We want to find, among 11 crystals of space group Cm, one with a formation energy of −1.110 eV/atom, give or take 0.030 eV/atom. Candidates are calculated one after another with PET-OMat-S in UPET 0.3.1.

The mean nearest-neighbour distance of each candidate is already known from earlier calculations and is listed below.

```
candidate,mean nearest-neighbour distance (Å)
Al3Ga2As2N3,2.128
Co2NiRuSi8,2.336
Sc4GaB2N7,1.816
MgZn2CdSe3S,2.468
Al3GaIn2Sb5As,2.658
AlGaIn4As3P3,2.506
Ga4SbAs2P,2.460
AlGaInSb3,2.721
TiNb3C2,2.172
Si9Sn,2.383
HfTi3ZnAu,2.819
```

Among crystals of space group Cm, a larger mean nearest-neighbour distance has mostly gone with a higher formation energy in earlier results. We use this to choose the next candidate. For AlGaInSb3, the first candidate, the calculated formation energy is −0.120 eV/atom. Too high, then, so we look for a smaller mean nearest-neighbour distance and pick Al3Ga2As2N3 (2.128 Å). The result is −0.539 eV/atom. Since the value is too high, a crystal with a smaller mean nearest-neighbour distance comes next. That is Sc4GaB2N7, at 1.816 Å, and it yields −1.098 eV/atom. The result meets the target of −1.110 eV/atom, so this is the crystal we wanted.